For K2MoCl6 (Fm-3m), the volume per atom depends on the biaxial strain in the (111) plane. Runs with PBEsol in SIESTA 5.4.2 are used to find where it equals 26.038 Å³, within 0.040 Å³. The settings open to calculation are 0, +0.75, +1.5 and +2.25 %.

The first run, at 0 %, gives 25.317 Å³.

At this stage the value is too low. Because stretching a crystal usually gives it more volume, the search moves to +0.75 %. The result is 25.554 Å³.

By a linear estimate, the target lies at about +2.28 %. The closest setting we can use is +2.25 %, which gives 26.062 Å³.

This meets the target of 26.038 Å³ within the tolerance. The search stops after three runs.